**Going through crystals that contain selenium to hit a chosen minimum direct gap**

The question is which of 10 crystals that contain selenium reaches a minimum direct gap of 2.431 eV, give or take 0.080 eV. Each candidate gets its own LDA calculation in VASP 6.6.1. Before any of this, the crystal structures were relaxed using PBE.

The table below gives the mean atomic mass for all candidates, known in advance.

| candidate | structure | mean atomic mass (u) |
|---|---|---|
| Sn3Se2O4 | C2 | 64.23 |
| MgSeO4 | Cmcm | 27.88 |
| Ge3Se2O4 | C2 | 48.87 |
| Zr3HfSe8 | P-42m | 90.33 |
| In2CdSe4 | I-4 | 93.99 |
| Pb6Te3Se2S | C2/m | 151.33 |
| Si3Se2O4 | C2 | 34.02 |
| AlGaSeO6 | P-42_1m | 30.19 |
| Pb2SeS | R-3m | 131.36 |
| BeCdTeSe | P3m1 | 82.00 |

Looking at earlier results for crystals that contain selenium, we see that a higher mean atomic mass usually comes with a smaller minimum direct gap. That tells us where to look. We begin with In2CdSe4 and get a minimum direct gap of 0.751 eV. Since the result is below the target, we pick MgSeO4 with its lower mean atomic mass of 27.88 u. That gives 2.862 eV. Fitting a straight line through the last two results, we'd want a mean atomic mass of roughly 41.38 u. Si3Se2O4 comes closest among the rest at 34.02 u. It gives 2.464 eV. That matches the target of 2.431 eV within the tolerance, so this crystal is the one we wanted.